Target: a minimum direct gap of 1.590 eV for Li3As (Fm-3m), with a tolerance of 0.020 eV. We vary the thickness of a film with (110) faces and calculate each case with HSE03 in VASP. The crystal structures were relaxed beforehand with PBE, a different method from the one used here. The available runs are at 6.5, 10.8, 15.2 and 19.5 Å only.

The first run, at 10.8 Å, gives 1.438 eV. The value falls short, but one run gives no direction. At 6.5 Å we get 1.154 eV. The result moved away from the target, so the next run is at 15.2 Å, the other way: 1.588 eV. 1.588 eV at 15.2 Å is close enough to 1.590 eV, reached after three runs.